We search for the strain along [001] under uniaxial stress that sets the mean nearest-neighbour distance of Co (fcc) to 2.411 Å within 0.001 Å. Each run uses LDA in CP2K. Calculations are available only at -3, -2, -1 and 0 %.

The initial setting is -2 %. It yields 2.419 Å. The result to date is too high. The next step follows from the fact that stretching a crystal usually moves its atoms apart. Setting -3 % gives 2.412 Å. The search is complete after two runs, as this result lies within the tolerance.